# Finding the thickness of a film with (100) faces that gives KAg2AsO4 (I-42m) the wanted electron affinity

The target is an electron affinity of 4.22 eV for KAg2AsO4 (I-42m), within 0.02 eV, and the setting to be found is the thickness of a film with (100) faces. All runs use r2SCAN in VASP 6.6.1. Calculations can be run only at the following settings: 5.9, 8.8, 11.8 and 14.7 Å.

We start at 11.8 Å, which gives 4.49 eV. That is above the target, but one point does not tell which way to go. A run at 5.9 Å gives 4.22 eV. That is within the accepted range of the target, so the search finishes here.